The task: find among 13 crystals of two elements one whose volume per atom is 33.64 Å³, within 1.00 Å³. I worked through the candidates one at a time with PBE+D3 in CP2K 2026.2. Each candidate's mean atomic mass was available before the search:

| candidate | structure | mean atomic mass (u) |
|---|---|---|
| SiO2 | P3_221 | 20 |
| SrMg | CsCl type | 56 |
| SnO2 | rutile | 50 |
| Si3N4 | I-43d | 20 |
| PbBi | WC type | 208 |
| BaTe | rock salt | 132 |
| MgAl7 | P-6m2 | 27 |
| Zn2Au | antifluorite | 109 |
| ZnSe | zinc blende | 72 |
| RbAu | CsCl type | 141 |
| In2O3 | R-3c | 56 |
| CdCl2 | R-3m | 61 |
| InCu | CsCl type | 89 |

To pick the next candidate, I leaned on a pattern seen in earlier results for crystals of two elements: where the mean atomic mass is higher, the volume per atom is mostly larger as well.

First up is In2O3, with a volume per atom of 13.26 Å³.

The value is too low, so the next candidate has a higher mean atomic mass: RbAu, at 141 u, giving 33.61 Å³.

This crystal fits the target of 33.64 Å³, and I stopped there after two runs.